Which of 9 crystals that contain antimony has an elastic constant C11 of 66.7 GPa, within 9.0 GPa? Runs with PBE in VASP 6.6.1 test one candidate at a time.

The volume per atom of every candidate is known from earlier calculations:

```
candidate	volume per atom (Å³)
VFeSb (half-Heusler)	16.18
Al2SbAs (P3m1)	26.80
AlGaIn4Sb6 (P3m1)	34.36
Al4SbAsP2 (R3m)	23.67
GaAlSb2 (P-4m2)	30.13
Al4GaInSb6 (P3m1)	31.18
Nb3Sb (Pm-3n)	18.52
GaIr2Sb (P-6m2)	18.35
GaIn2Sb3 (P3m1)	34.39
```

Among crystals that contain antimony, a larger volume per atom mostly goes with a lower elastic constant C11, according to earlier results. We use this to choose the next candidate.

Al4GaInSb6 is calculated first. The elastic constant C11 is 86.8 GPa.

This is too high. The next choice is AlGaIn4Sb6, whose volume per atom is larger, at 34.36 Å³. It gives 69.6 GPa.

It matches 66.7 GPa within the tolerance. The search ends with this crystal.